At which biaxial strain in the (111) plane does MgO (rock salt) attain a minimum direct gap of 4.652 eV, within a tolerance of 0.050 eV? Calculations with PBEsol in FLEUR are used to answer this. The set of admissible settings is restricted to 0, +1.5, +3 and +4.5 %.

A first calculation is carried out at +3 %. It gives 3.991 eV.

This is too low. Since a single run does not show in which direction to move, a second run is made at 0 %, giving 4.653 eV.

This value agrees with the target of 4.652 eV within the tolerance, so no further run is required.